At which biaxial strain in the (0001) plane does the phonon-limited electron mobility at 300 K in the strained plane of MgZnSeS (P3m1) reach 322 cm²/(V s), within 2 cm²/(V s)? This is answered by calculations with PBEsol in Quantum ESPRESSO 7.5. For the mobility, the bands were fitted to HSE06 in VASP, and the electron–phonon couplings come from a GGA in Quantum ESPRESSO. We can perform runs at -1.5, -1, -0.5 and 0 %, but at no other settings.

Run 1 is made at −1 %. It gives 327 cm²/(V s). Since the result is too high and the direction of change is not yet known, a second setting, −1.5 %, is tested. It gives 330 cm²/(V s). Assuming a straight-line dependence through the last two runs, the target would be met at about −0.17 %. At 0 %, the nearest available setting, the result is 310 cm²/(V s). Between −1 % and 0 % the value crosses the target. Trying −0.5 %, a setting in that interval, gives 319 cm²/(V s). Settings −1 % and −0.5 % are adjacent, and their results enclose the target of 322 cm²/(V s). Both miss it by more than the tolerance. The best available choice is −0.5 %, which gives 319 cm²/(V s). A straight line between the two points crosses the target near −0.69 %.